The task: find the biaxial strain in the (010) plane at which ZrTi3O8 (C222) has a mean nearest-neighbour distance of 2.00 Å, within 0.01 Å. We calculate with PET-OMat-S in UPET. The answer has to come from a fixed set of settings, because runs are possible only at -1.5, 0, +1.5 and +3 %.

We begin at 0 %, which gives 1.96 Å.

So far the result is too low. We know that stretching a crystal usually moves its atoms apart. This points us to +1.5 %, and the run there gives 1.98 Å.

We fit a straight line to the last two runs and read off about +3.0 %. The run at +3 %, nearest to that, gives 2.00 Å.

That meets the target: at +3 % the value is 2.00 Å.